The task: among 12 crystals of space group P4/nmm, find one with a lattice parameter a of 4.01 Å, within 0.02 Å. Each candidate is calculated in turn with PBE+D4 in CP2K.

The table lists the known mean atomic mass of each candidate:

```
candidate  mean atomic mass (u)
SrZnNF                       47
Sb2Se2O                      83
AgBiTeO                     115
LiMgBi                       80
MgAuBi                      143
SrZnPF                       51
Sb2Te2O                     103
SrZnSbF                      73
InBiTeO                     117
SrZnAsF                      62
NaBiTeO                      94
Sb2S2O                       65
```

Among crystals of space group P4/nmm, a higher mean atomic mass mostly goes with a larger lattice parameter a. Earlier results show this. We use it to pick the next candidate.

Candidate one is LiMgBi. Its calculated lattice parameter a is 4.40 Å. Too high. We move to a lower mean atomic mass and pick SrZnNF (47 u). The result is 3.70 Å. By a straight line through the last two points, the target needs a mean atomic mass near 62 u. SrZnAsF is closest, at 62 u, and gives 4.11 Å. Above target, so the search turns to a lower mean atomic mass. SrZnPF has 51 u and gives 4.02 Å. It meets the tolerance. This crystal is the answer, found after four runs.